Finding the biaxial strain in the (0001) plane that gives V3Pb (P6_3/mmc) a target volume per atom

For V3Pb (P6_3/mmc), find the biaxial strain in the (0001) plane that gives a volume per atom of 15.75 Å³, to within 0.02 Å³. You compute each setting with PBEsol in Quantum ESPRESSO. Only the settings -1, -0.5, 0, +0.5 and +1 % are available for runs.

The search begins at 0 %, which gives 15.66 Å³. So far the result is too low. We know that stretching a crystal usually gives it more volume. This tells us which side to search, and the next run uses +0.5 %, which gives 15.76 Å³. This lies within the tolerance, so the search stops. Exactly 15.75 Å³ corresponds to about +0.450 %, interpolated between the runs.